Matching the shortest interatomic distance of ZnO (wurtzite) to a target by changing the isotropic strain

This section finds the isotropic strain that gives ZnO (wurtzite) a shortest interatomic distance of 2.024 Å. The tolerance is 0.003 Å. PBE calculations in the unnamed plane-wave code are used. Calculations can be done at 0, +0.6, +1.2, +1.8 and +3 % only.

The first run, at +1.8 %, gives 2.035 Å. The last result is too high, and stretching the lattice lengthens the bonds. The next setting is +0.6 %. It yields 2.011 Å. A straight line through the last two runs reaches the target at about +1.25 %. The nearest available setting is +1.2 %. It gives 2.023 Å. The result meets the target of 2.024 Å within the tolerance. The search ends after three runs.